Pressure required for a given lattice parameter c of CrPCl (P-6m2)

For CrPCl (P-6m2), the pressure was sought at which the lattice parameter c equals 10.96 Å to within 0.04 Å, using VASP with rev-vdW-DF2. Of all conceivable settings, runs are possible only at 0, 2, 4 and 6 GPa.

The search was started at 0 GPa, where a value of 11.54 Å was obtained. As the result is too high and pressure usually shortens the lattice parameters, the search was moved accordingly. With 2 GPa, 11.14 Å was obtained. The step was too small. A run further along, at 6 GPa, resulted in 10.77 Å. From a straight line through the last two points, the target is expected at approximately 3.9 GPa, so the nearest available setting, 4 GPa, was used next, giving 10.93 Å. The required value of 10.96 Å is reproduced within the tolerance. No further settings were tried.